Calculations with Tersoff in LAMMPS were used to find the pressure that brings the lattice parameter a of Si7Ge (Amm2) to 3.8397 Å within 0.0040 Å. Calculations are available only at 0, 1.5, 3, 4.5 and 6 GPa.

At 0 GPa, the first calculation yields 3.8613 Å. Because pressure usually shortens the lattice parameters and the present value is too high, setting 1.5 GPa was taken next. It gave 3.8417 Å. With this result inside the tolerance, the search is complete. It required two runs.